## Exercise: the biaxial strain in the (0001) plane that gives AuPd (R-3m) a chosen Fermi velocity

The Fermi velocity of AuPd (R-3m) is to reach 5.43 ×10⁵ m/s, within 0.02 ×10⁵ m/s, by a suitable choice of biaxial strain in the (0001) plane. Calculations with PBE in SIESTA find it. The structures had been relaxed beforehand with a different method, PBEsol. We may compute the crystal at -1, -0.5, 0, +0.5 and +1 % and at no other setting.

A first run at 0 % yields 5.22 ×10⁵ m/s. Too low. A single run does not tell the direction, so we try +0.5 % as well and get 5.13 ×10⁵ m/s.

A linear estimate gives about -1.17 %. The nearest setting that can be run is -1 %. It gives 5.43 ×10⁵ m/s. This matches 5.43 ×10⁵ m/s within the tolerance, which ends the search.